### The share of Au replaced by Ag required for a target formation energy in EuAu5 (P6/mmm)

At which share of Au replaced by Ag does EuAu5 (P6/mmm) attain a formation energy of -0.2916 eV/atom, to within 0.0100 eV/atom? This was determined from PBEsol calculations performed with VASP 6.6.1. Calculations are available only at the following settings: 0, 40, 60, 80 and 100 %.

At 80 %, the calculation gives -0.2380 eV/atom. As the result lies above the target and a single run does not indicate which way to proceed, we tried 100 %, which gives -0.1693 eV/atom. A linear estimate from the last two results places the target near 64 %. At the closest available setting, 60 %, we obtain -0.2964 eV/atom. This lies within the tolerance of the target value, and the search therefore stops here.